This part of the data set looks for a crystal among 15 crystals of three elements whose density is 14.899 g/cm³, to within 0.200 g/cm³. Candidates are calculated one after the other with PET-OMat-S in UPET.

The table below gives the mean atomic mass of each candidate, which was already known before the search began.

```
candidate  structure  mean atomic mass (u)
Hf2SiN4         Imma                    63
TaNb2W3         C2/m                   153
CoPdSi2       Pmc2_1                    55
In5As3P2          Cm                    86
Ge2Pb5C3         R3m                   122
Y2Ga3N5       I4/mmm                    46
LaCrO3          Pnma                    48
Ga4Sb3As         R3m                    90
NiCuRh          Fmm2                    75
VCrP2          P-3m1                    41
TiVO4         P2_1/c                    27
TiNbO4         I-4m2                    34
IrTeS             Cm                   117
TaW2O8          Amm2                    62
Ti3SeS2        P-6m2                    48
```

For crystals of three elements, earlier results show that the mean atomic mass and the density mostly rise together, with a higher mean atomic mass usually meaning a higher density. This pattern guided which candidates were tried. Calculating TaW2O8 first yields a density of 8.370 g/cm³. The value falls short, so TaNb2W3 is calculated next, as its mean atomic mass of 153 u is higher. This gives 14.835 g/cm³. This crystal is therefore the one the search was looking for, found after two runs.